To find which of 12 crystals of space group R3m has a density of 6.249 g/cm³ within 0.200 g/cm³, I calculated the candidates one by one with MACE-MPA-0 in MACE. For all candidates, the mean atomic mass is known beforehand. The values are listed below.

\begin{tabular}{lr}
\hline
candidate & mean atomic mass (u) \\
\hline
Mn2Fe2Co2PdPt & 80.1 \\
Ga2In3AsN4 & 61.5 \\
SiC & 20.0 \\
MgZnIN & 57.6 \\
CrAgSeS & 67.7 \\
ScGa3B3 & 40.9 \\
V2MnCoP2 & 46.3 \\
CoNi2Cu & 60.0 \\
GdYO2 & 69.5 \\
Zr2HfNbN4 & 63.7 \\
Hf4N3 & 108.0 \\
NiCu2Ru & 71.7 \\
\hline
\end{tabular}

In earlier results for crystals of space group R3m, the ones whose mean atomic mass is higher mostly have a density that is higher. This trend, which I apply only within crystals of space group R3m, guided the choice.

Starting with SiC, I obtain 3.149 g/cm³.

Because this is too low, I picked ScGa3B3 next, with a higher mean atomic mass (40.9 u). The calculation yields 4.197 g/cm³.

Drawing a straight line through the two most recent results gives a mean atomic mass of roughly 81.8 u. I therefore calculated Mn2Fe2Co2PdPt (80.1 u), the nearest candidate left, and obtained 10.030 g/cm³.

The last two results, joined by a straight line, point to a mean atomic mass of about 54.7 u. Among those left, MgZnIN is closest, at 57.6 u. It yields 5.487 g/cm³.

A straight line through the last two results puts the target at a mean atomic mass of about 61.4 u. Of the remaining candidates, Ga2In3AsN4 comes nearest (61.5 u), and it gives 6.175 g/cm³.

That is within the tolerance of the target, and I stopped the search at this crystal.